Which strain along [010] under uniaxial stress brings the volume per atom of In4SbAs2P (Amm2) to 29.170 Å³, within 0.030 Å³? Calculations with GFN1-xTB, carried out in tblite, settle this. Runs are possible at -0.8, 0, +0.8 and +1.6 % and at no other setting.

Starting at 0 %, we obtain 28.907 Å³. The current value is too low. Since stretching a crystal usually gives it more volume, the setting should move accordingly. The next run uses +1.6 %. Its value is 29.180 Å³. This lies within the tolerance. The search ends here.